Which of the crystals of three elements has the wanted band gap

Using WC in GPAW, we calculate the band gap of candidates from a set of 12 crystals of three elements, one at a time, until one lies within 0.080 eV of 1.997 eV. Before running these calculations, we relaxed all structures with PBEsol. We already know the mean atomic mass of all candidates. Here it is:

```
candidate  structure  mean atomic mass (u)
V6NiSi          Pm-3                  49.1
VMoN2           R-3m                  43.7
GeSnO4          Cmmm                  42.6
ZnSiAs2        I-42d                  60.8
LiMnCl3          R-3                  33.6
GeTeSe4         Cmmm                  86.0
YSc2N3          Immm                  36.8
GeTeS4          Cmmm                  54.7
Si9Ge2Sn          Cm                  43.1
ScGaN2         P-3m1                  35.7
Ge2SiN4       P2_1/m                  32.8
LiBC        P6_3/mmc                   9.9
```

Within crystals of three elements, earlier results link the two properties. Crystals with a higher mean atomic mass mostly have a smaller band gap, and we pick the next candidate with this in mind.

The search begins with Si9Ge2Sn. Its band gap is 0.313 eV. The value is below the target, so we go to a lower mean atomic mass. Ge2SiN4, with 32.8 u, gives 2.905 eV. A straight line through the last two results puts the target at a mean atomic mass of about 36.4 u. Among the remaining candidates, YSc2N3 comes nearest (36.8 u), and it gives 0.000 eV. Too low. We pick LiMnCl3, whose mean atomic mass is lower at 33.6 u, and obtain 2.049 eV. With this result, the crystal we were after has been found.